On the choice of biaxial strain in the (010) plane that gives Ta2O5 (C2/m) a desired volume per atom

Calculations with PBEsol in VASP are used to determine the biaxial strain in the (010) plane at which Ta2O5 (C2/m) attains a volume per atom of 17.700 Å³, to within 0.030 Å³. It should be kept in mind that the available settings are restricted to -2.25, -1.5, -0.75 and 0 %, and no calculation can be performed between or beyond them.

At 0 %, the starting point, the result is 17.920 Å³. It is known that stretching a crystal usually gives it more volume. With the current value too high, this fixes the side on which the search must continue, and the run with −1.5 % returned 17.613 Å³.

A straight line through the last two runs reaches the target at about −1.07 %. The nearest available setting is −0.75 %, which gives 17.767 Å³. With −1.5 % and −0.75 % adjacent among the available settings and their results lying on opposite sides of 17.700 Å³, no setting remains that could satisfy the tolerance. The nearest result, 17.767 Å³, comes from −0.75 %. A linear estimate between the two suggests that the target would be met at about −1.08 %.